To find out which pressure brought the volume per atom of Nb2C (CdI2 type) to 13.886 Å³ (within 0.030 Å³), I did a series of calculations in VASP with PBE+rVV10L. The calculations could only be run at 0, 3, 6 and 12 GPa.

My first run was at 0 GPa. It gave 14.049 Å³. Since pressure lowers the volume per atom and the current value was too high, the next run went to 6 GPa. That run gave 13.700 Å³. A linear estimate from the previous two points gave about 2.8 GPa. I ran the nearest available setting, 3 GPa, which gave 13.869 Å³. That matched the target of 13.886 Å³ within the tolerance, so I stopped.